Search over biaxial strain in the (0001) plane for a target volume per atom of ScInCu2O4 (P-3m1)

Wanted is the biaxial strain in the (0001) plane at which the volume per atom of ScInCu2O4 (P-3m1) comes to 13.257 Å³, give or take 0.030 Å³. The answer comes from calculations with PBEsol in the unnamed plane-wave code. Runs are possible only at -1, 0, +1 and +2 %.

At 0 %, the first calculation gives 13.069 Å³. So far the value is too low. It is known that stretching a crystal usually gives it more volume. This points to +1 % as the next setting. The result is 13.253 Å³. This is within the tolerance of the target. The search ends with two runs in total.